## The strain along [100] under uniaxial stress at which SiGeO4 (Cmmm) reaches a target uniaxial stress

For SiGeO4 (Cmmm), we search for the strain along [100] under uniaxial stress that gives a uniaxial stress of 3.37 GPa within 0.80 GPa. The calculations use revPBE+D3(BJ) in Quantum ESPRESSO. Only the settings -1.6, -0.8, +0.8 and +1.6 % are open to calculation.

Our first run uses +1.6 % and returns 7.24 GPa. So far the result is too high, and more stretching needs more tensile stress. The search therefore continues with +0.8 % and obtains 3.74 GPa. This is close enough to the target of 3.37 GPa, which ends the search after two runs.